For Si2GeN4 (P2_1/m), which biaxial strain in the (001) plane brings the strain normal to the plane to -1.450 %, within 0.100 %? We calculate it with PET-OMat-S, using UPET. The settings we can actually compute are -2, -1, +1 and +2 %, and no others.

We start at -2 % and get 1.415 %. So far the result is too high. The physics helps here: a crystal that is stretched in a plane usually gets thinner across it. Following that, we run -1 % and obtain 0.709 %. Drawing a line through the last two points puts the target near +2.1 %. We take +2 %, the closest option, and get -1.416 %. The search ends at +2 % with -1.416 %, after three runs.